**Finding, among point defects in crystals that contain aluminium, a crystal that meets a required maximum gap near the Fermi level**

Which of 11 point defects in crystals that contain aluminium has a maximum gap near the Fermi level of 3.01 eV, within 0.10 eV? Calculations with r2SCAN+D3(BJ) in the unnamed code answer this, one candidate at a time.

Previous calculations have already established the distance to the site's neighbours of the candidates, and these values are listed here.

```
candidate     crystal structure                                                                  defect  mean distance to neighbours (Å)
AlGa5In2Se8                P3m1                                              Si-doped, cell of 64 atoms                           2.3944
AlGa3O6                      R3                                              Sn-doped, cell of 40 atoms                           2.1303
AlCuSeS                      Cm  Sb-doped, −2.25% biaxial strain in the (11-20) plane, cell of 36 atoms                           2.5563
Al7GaP8                      Pm                                              Ge-doped, cell of 32 atoms                           2.4290
ScAlGa4N6                    Cm                                               P-doped, cell of 36 atoms                           2.2879
AlS                      P6_3mc                                               I-doped, cell of 48 atoms                           2.7646
AlGa2InO6                    R3                                              Sn-doped, cell of 40 atoms                           2.1273
Al3Ga5Se4S4                P3m1                                               P-doped, cell of 48 atoms                           2.3086
ScAlIn2O6                 P-6m2                                               N-doped, cell of 30 atoms                           1.9712
ScAlGa2In2N6                 Cm                                              Se-doped, cell of 36 atoms                           2.5375
NaAlO2                     R-3m                                              Ga-doped, cell of 64 atoms                           1.9854
```

Earlier results for point defects in crystals that contain aluminium show that those with a larger distance to the site's neighbours mostly have a smaller maximum gap near the Fermi level. This guides the choice among the candidates.

For the first candidate, Ga-doped NaAlO2, the maximum gap near the Fermi level is found to be 5.88 eV. To bring the result down, a crystal with a larger distance to the site's neighbours is chosen, namely Ge-doped Al7GaP8 at 2.4290 Å, and it yields 1.74 eV. On a linear estimate from the last two results, the target corresponds to a distance to the site's neighbours of roughly 2.2929 Å. The closest remaining candidate is P-doped ScAlGa4N6, at 2.2879 Å, which yields 2.30 eV. A linear estimate through the last two points gives a distance to the site's neighbours of about 2.1090 Å for the target. The remaining candidate closest to this is Sn-doped AlGa2InO6, with 2.1273 Å, and the calculation gives 3.02 eV. This time the target is met: Sn-doped AlGa2InO6 gives 3.02 eV, found after four runs.